It is to be determined at which pressure the volume per atom of YAlO3 (P3m1) is 11.801 Å³, with a tolerance of 0.030 Å³. PBEsol calculations in VASP 6.6.1 are used for this. For this question, results can be obtained at 0, 2, 4 and 6 GPa only.

A first run was made at 4 GPa, giving 11.313 Å³. The result so far is too low. Given that pressure lowers the volume per atom, the appropriate next setting is 0 GPa, and the value obtained with it is 11.816 Å³. The tolerance is met, so the search is ended here.